We have 11 crystals that contain carbon and want one with a shear modulus of 142.18 GPa, allowing 6.00 GPa. Calculations with PET-OMat-S in UPET 0.3.1 are made for one candidate at a time. Below is the formation energy of each candidate, taken from earlier calculations.

\begin{tabular}{lrr}
\hline
candidate & structure & formation energy (eV/atom) \\
\hline
Ge2Sn3C9 & R3m & 0.9858 \\
ZrVC2 & C2/m & -0.5621 \\
Ta3CrCN3 & Pm & -0.8486 \\
TiSi3C4 & P-4m2 & -0.1518 \\
ErNbC2 & R-3m & -0.5043 \\
TaWSiC & Pmm2 & -0.0437 \\
Nb4CrC2N3 & P-6m2 & -0.7109 \\
V2CN & P-6m2 & -0.7572 \\
ZrMnC & I-4m2 & -0.1467 \\
Ti6NbCrC4 & P-6m2 & -0.5495 \\
Si3Ge2C & P3m1 & 0.3212 \\
\hline
\end{tabular}

To choose the next candidate, we use a trend seen in earlier results for crystals that contain carbon: where the formation energy is higher, the shear modulus is mostly lower.

We begin with Si3Ge2C, for which the calculation gives 52.89 GPa. The value lies below the target. Moving to a lower formation energy, we calculate Ti6NbCrC4, whose formation energy is -0.5495 eV/atom, and get 58.57 GPa. The result is below the target. We therefore try Ta3CrCN3, with a lower formation energy of -0.8486 eV/atom, and obtain 203.25 GPa. A straight line through the last two results puts the target at a formation energy of about -0.7223 eV/atom. Among the crystals left, Nb4CrC2N3 comes nearest, with -0.7109 eV/atom, and it gives 201.18 GPa. Too high, then, and so the next candidate should have a higher formation energy. We take ZrVC2 (-0.5621 eV/atom) and find 143.45 GPa. That is close enough to the target of 142.18 GPa, so this crystal is our answer.